Here the question is which of 10 crystals of space group P-4m2 reaches an estimated Vickers hardness of 8.88 GPa, within 0.20 GPa. The candidates are calculated with LDA in CP2K 2026.2, one at a time.

For each candidate, the bulk modulus is known from earlier calculations:

| candidate | bulk modulus (GPa) |
|---|---|
| InAlSb2 | 51 |
| GaAlAs2 | 74 |
| InBSb2 | 66 |
| Ga2PN | 128 |
| SiGe3 | 80 |
| Ga2SbP | 69 |
| Al2SbAs | 64 |
| In2PN | 97 |
| Si5Sn3 | 72 |
| Al2PN | 129 |

In earlier results for crystals of space group P-4m2, the bulk modulus and the estimated Vickers hardness have mostly risen together, so that a higher bulk modulus usually means a higher estimated Vickers hardness. We follow this pattern when choosing the next candidate. The first candidate is GaAlAs2, with an estimated Vickers hardness of 6.67 GPa. As the value falls short of the target, a crystal with a higher bulk modulus is chosen next. This is SiGe3, at 80 GPa, and the result is 8.93 GPa. This crystal therefore meets the target, and the search stops after two runs.